Using ABINIT 10.8.3 and PBEsol, we sought the biaxial strain in its plane at which the minimum direct gap of WSe2 (single layer) comes to 1.687 eV, with a tolerance of 0.020 eV. Runs are available only at 0, +1, +2 and +4 %.

Starting at +1 %, we obtain 1.557 eV. This falls short of the target, but a single run cannot show the direction. At +2 %, the second run yields 1.436 eV.

A straight line through the last two runs reaches the target near −0.1 %. The nearest available setting, 0 %, gives 1.689 eV. The target, 1.687 eV, is met within tolerance, and the search ends.